The aim was to find the biaxial strain in the (10-10) plane at which the volume per atom of TaVBe2C2 (P-6m2) reached 8.65 Å³ within 0.01 Å³. This was determined from PBEsol calculations in SIESTA 5.4.2. The grid of settings comprised -0.75, 0, +0.75 and +1.5 % only.

The search began at 0 %, where the value was 8.56 Å³.

The value obtained so far was too low. Since stretching a crystal usually gives it more volume, the next run used +0.75 %, which gave 8.65 Å³. This lay close enough to the target of 8.65 Å³, and the search stopped after two runs.